The task is to find which of 12 crystals of three elements has a volume per atom of 15.60 Å³, within 0.80 Å³. The volume per atom is calculated for one candidate at a time with PBE in VASP. The following table gives the known mean atomic mass of each candidate.

```
candidate          mean atomic mass (u)
CsReO4 (I4_1/amd)                 63.85
PrCoB4 (Pbam)                     40.51
CrWO4 (Immm)                      49.97
Sc2InBi3 (P-6m2)                 138.61
TaVO5 (P4/nmm)                    44.56
CdCu3S4 (P3m1)                    53.91
GeSn8C (Imm2)                    103.43
TaCu3Se4 (P-43m)                  85.93
Co2NiSi3 (P-3m1)                  43.47
Be2GeC (P6_3/mmc)                 25.67
ZrWS4 (P1)                        67.22
MgZnSe2 (P-4m2)                   61.91
```

Previous results for crystals of three elements point to a common tendency, namely that a higher mean atomic mass mostly accompanies a larger volume per atom. This informs the choice.

For Sc2InBi3, the first candidate, the calculation gave 29.74 Å³. As the value is too high, the search moved to a lower mean atomic mass, choosing TaCu3Se4 (85.93 u). The calculation gave 23.61 Å³. Too high. Following the rule of thumb, CdCu3S4 was chosen next for its lower mean atomic mass of 53.91 u, and it gave 19.59 Å³. The value lies above the target. The next calculation was for PrCoB4, which has a lower mean atomic mass (40.51 u), and the result was 10.31 Å³. Drawing a straight line through the previous two results pointed to a mean atomic mass of about 48.15 u. Among those left, CrWO4 (49.97 u) was closest. Its result was 10.73 Å³. After five runs, no crystal meeting the condition has been found. The results and the search rule together place the mean atomic mass of the wanted crystal between 49.97 u and 53.91 u, a range that no remaining candidate occupies. Nearest to the target of 15.60 Å³ was CdCu3S4, with 19.59 Å³.